**Selection by band gap from crystals that contain nitrogen**

The task in this entry is to find, among 11 crystals that contain nitrogen, one whose band gap is 4.139 eV within 0.040 eV. Each candidate is calculated separately with LDA in ABINIT. The structures used here had been relaxed beforehand with PBE, not with the method of the calculations themselves.

Known beforehand is the mean atomic mass of each candidate. It is listed here.

```
candidate	structure	mean atomic mass (u)
CaSnPN	R3m	50.94
AlBN2	P3m1	16.45
ScIn3N4	Pm-3m	55.68
Sc3InN4	Cmmm	38.21
Sn3N4	P6_3/m	58.88
YScAlN3	P3m1	33.81
TaMoN2	P-6m2	76.23
CaHfPN	R3m	65.89
ScInN2	P4/mmm	46.95
YScGaN3	P3m1	40.93
YScInN3	P3m1	48.45
```

Among crystals that contain nitrogen, a higher mean atomic mass has mostly gone with a smaller band gap in earlier results. I let this guide which candidate to try. A first calculation, for YScAlN3, gives a band gap of 0.281 eV. That is too low, so I turn to a crystal with a lower mean atomic mass: AlBN2, whose mean atomic mass is 16.45 u. It gives 4.123 eV. The search is complete after two runs, since this is the crystal sought.